Among 14 crystals that contain phosphorus, I want the one whose maximum zone-centre phonon frequency without LO shift comes to 599.22 cm⁻¹ within 10.00 cm⁻¹. The maximum zone-centre phonon frequency without LO shift is calculated with SevenNet-l3i5 in SevenNet 0.13.0, candidate by candidate.

Earlier calculations give the following mean nearest-neighbour distance for the candidates:

```
candidate      structure  mean nearest-neighbour distance (Å)
Ga2Sb2P3Cl3         Pmm2                                 2.42
Ga2AsP               R3m                                 2.41
Hf4Ni3P8           P-4m2                                 2.44
In5As2P3             R3m                                 2.60
AlGaIn3P3N2           Cm                                 2.17
SiGeP2O             P2_1                                 1.93
Al2GaIn2P5           R3m                                 2.41
Sc2TlAs2P          P-6m2                                 2.55
Mg2InPO2          I4/mmm                                 2.21
Ga5As2P3             R3m                                 2.40
Sr2NiCuP2          P-6m2                                 2.61
MnCo2WP2          Pmn2_1                                 2.27
BP           zinc blende                                 1.97
TaNbAsP             Imm2                                 2.57
```

Earlier results for crystals that contain phosphorus show that those with a larger mean nearest-neighbour distance mostly have a lower maximum zone-centre phonon frequency without LO shift. I use this to choose the next candidate.

I start with SiGeP2O: 750.80 cm⁻¹. Too high. I switch to a larger mean nearest-neighbour distance, choosing AlGaIn3P3N2 at 2.17 Å: 559.00 cm⁻¹. The result is too low. Next is BP, with a mean nearest-neighbour distance of 1.97 Å, which is smaller. It gives 600.37 cm⁻¹. This crystal meets the target of 599.22 cm⁻¹, and the search is over.